Which of 14 crystals that contain silicon has a Young's modulus of 380 GPa, within 10 GPa? To find out, we calculate the Young's modulus with PBE in VASP for one candidate after another.

Earlier calculations provide the volume per atom for all candidates. They are collected here.

| candidate | volume per atom (Å³) |
|---|---|
| Si9Sn (R3m) | 21.772 |
| Sc3GaSi (Pm-3m) | 24.554 |
| TaMoSi2 (R-3m) | 16.373 |
| YTaSi2O8 (I-4m2) | 11.290 |
| Si3Ge (P-4m2) | 21.148 |
| SiC (P6_3mc) | 10.495 |
| CoNiSi4 (P4/mmm) | 12.985 |
| GeSiC2 (P6_3mc) | 11.328 |
| HfSiO4 (F-43m) | 23.349 |
| MgZnSiO4 (Imma) | 9.848 |
| SiC (P-6m2) | 11.078 |
| HfSi2SnO8 (Pmmm) | 10.546 |
| Si3Sb4 (I-43d) | 27.386 |
| PtSi (wurtzite) | 19.544 |

Among crystals that contain silicon, a larger volume per atom has mostly gone with a lower Young's modulus in earlier results. We use this to pick the next candidate. Starting with Si3Sb4, we obtain 18 GPa. The value lies below the target. The next candidate, SiC (P6_3mc), has a smaller volume per atom of 10.495 Å³ and yields 432 GPa. A straight line through the two latest results meets the target at a volume per atom of about 12.617 Å³, so the next candidate is CoNiSi4, at 12.985 Å³. It yields 194 GPa. The last two results, joined by a straight line, suggest a volume per atom of about 11.039 Å³. Among those left, SiC (P-6m2) (11.078 Å³) is closest. The result is 373 GPa. This is the crystal we were looking for, and the search ends here.